The question is which biaxial strain in the (100) plane gives SiO2 (I4/mmm) a strain normal to the plane of -2.07 %, within 0.30 %. It was answered by calculations with PBE in the unnamed code. Bear in mind that we can only look at -2, -1, +1 and +2 %, since those are the settings for which runs can be done here.

A first calculation at -2 % yields 2.31 %.

The value so far is too high. Since a crystal that is stretched in a plane usually gets thinner across it, the next setting to try is -1 %, which gives 1.35 %.

From the last two runs, a linear estimate places the target at about +2.6 %. At +2 %, the closest available setting, the result is -3.74 %.

A straight line through the last two runs reaches the target at about +1.0 %. The nearest available setting is +1 %, which gives -2.09 %.

That is close enough to the target of -2.07 %, and the search ends.